The goal is a band gap of 0.96 eV, within 0.01 eV, for CdSe (zinc blende), and the setting we vary is the biaxial strain in the (111) plane. All runs use rSCAN in GPAW. Structure relaxation was done separately with PBEsol before the calculations shown here. The calculations can only be carried out at 0, +0.8, +1.6 and +2.4 %, so the answer has to come from among these settings.

Starting from 0 %, the result is 1.03 eV. The first run used the setting at the very end of the range, and its result came out too high. That leaves only the settings on one side of it, so the next run used +1.6 %, which gave 0.90 eV. A linear estimate based on the last two runs suggests about +0.86 %, so the next run is at +0.8 %, which comes out at 0.96 eV. That is close enough to the target of 0.96 eV, and no further runs are needed.

Below, each run mentioned in the text appears once, in the same order as it was made.

```
strain (%)	band gap (eV)
0	1.03
1.6	0.90
0.8	0.96
```